The aim is to find the biaxial strain in the (0001) plane at which SiC (P6_3mc) has a volume per atom of 9.571 Å³, within 0.040 Å³. Method: LDA in Quantum ESPRESSO. The available settings are -4.5, -3, -1.5 and 0 %, and no others can be run.

At 0 % the result is 10.130 Å³. The current value is too high. It is known that stretching a crystal usually gives it more volume. This points to −1.5 %, and the run there gives 9.861 Å³. A linear estimate from the last two runs puts the target near −3.1 %. The closest setting, −3 %, gives 9.596 Å³. The result lies within the tolerance, so no further run is needed.